Finding the pressure at which GaIn4Sb4As (R-3m) reaches a set volume per atom

Problem: at which pressure does the volume per atom of GaIn4Sb4As (R-3m) reach 25.43 Å³, within 0.04 Å³? Calculations with r2SCAN in VASP answer this. At settings other than 0, 0.5, 1 and 2 GPa, no runs are possible.

Starting at 0 GPa, the result is 26.24 Å³. Next step: 0.5 GPa, chosen because the value is too high and pressure lowers the volume per atom. This run gives 26.03 Å³.

Drawing a straight line through the last two results puts the target at about 1.93 GPa, so 2 GPa is run next and gives 25.44 Å³. This is within the tolerance, so the search ends here.